Among 11 crystals of four elements, the aim is one with a minimum direct gap of 0.48 eV, give or take 0.08 eV. The minimum direct gap is calculated with optB88-vdW in CP2K 2026.2 for one candidate after another. These values rest on structures that had already been relaxed with a different method, LDA.

Already on hand for all candidates is the mean atomic mass, given below.

```
candidate    structure  mean atomic mass (u)
Al2In2SbAs3         Pm                    79
Zn2SiGeN4         P2_1                    36
ZrTi2Pb3O9        Pmm2                    64
InGaZnO4           R3m                    45
HfSi4GeN8          R3m                    34
NaNbSeS          P-6m2                    57
Al2In2As3P          Pm                    67
NaTi2BiO6         P4mm                    42
Mg2SiGeN4         P2_1                    26
SiGeSn2N4       Pmc2_1                    49
GaB2AsN2            Cm                    32
```

Guided by earlier results for crystals of four elements, the search relies on the finding that those with a higher mean atomic mass mostly show a smaller minimum direct gap. First up is NaNbSeS, with a result of 0.89 eV. Since the value is above the target, ZrTi2Pb3O9 follows, its mean atomic mass of 64 u being higher. It returns 2.19 eV. That result for ZrTi2Pb3O9 does not fit the rule of thumb, showing that more than mean atomic mass is at play. More candidates remain to be tried. Since the value is above the target, Al2In2SbAs3 follows, its mean atomic mass of 79 u being higher. It returns 0.51 eV. This crystal fits, and the search ends here.